# Crystals of space group I-4m2 that contain nitrogen and their effective hole masses: finding the one we needed

Among 9 crystals of space group I-4m2 that contain nitrogen, we looked for a crystal whose effective hole mass came to 0.153 mₑ, to within 0.030 mₑ, running r2SCAN in GPAW for one candidate at a time. From earlier calculations we already had the minimum direct gap of each candidate, listed below.

| candidate | minimum direct gap (eV) |
|---|---|
| HfBN2Cl | 3.6 |
| AlGa2P2N | 1.1 |
| TiBN2Cl | 1.6 |
| ZrBN2Cl | 3.2 |
| LuSc2AlN4 | 0.6 |
| CaMgNF | 1.6 |
| CaMgHN | 2.3 |
| AlGa2As2N | 0.4 |
| AlB2PN2 | 1.6 |

For crystals of space group I-4m2 that contain nitrogen, earlier results suggested that when the minimum direct gap was larger, the effective hole mass was mostly larger too. That steered the choice.

We started with CaMgNF, which gave 0.936 mₑ. The value was too high. Next came AlGa2As2N, a crystal with a smaller minimum direct gap (0.4 eV), and it gave 0.155 mₑ. So this was the crystal we had been looking for.